A target band gap of 0.554 eV, with a tolerance of 0.006 eV, is set for TaReMo2S8 (Pmm2). The required biaxial strain in the (010) plane is located by calculations with PBE+D3(BJ) in GPAW. Calculations can be carried out at -1, 0, +1 and +2 % and at no other settings.

A value of 0.543 eV results from the initial run at 0 %.

The value lies below the target. To establish the direction, a further run is made at +2 %, which gives 0.488 eV.

Since the last step was in the wrong direction, -1 % is tried instead. It yields 0.572 eV.

0.554 eV is bracketed by the results for -1 % and 0 %, two neighbouring settings, but neither result is within the tolerance, so no setting is found. The nearest result, 0.543 eV, was obtained for 0 %. Interpolation along a straight line between the two gives about -0.4 %.

A complete list of the runs, in the order in which they were carried out, is given below.

```
strain (%)  band gap (eV)
0                   0.543
2                   0.488
-1                  0.572
```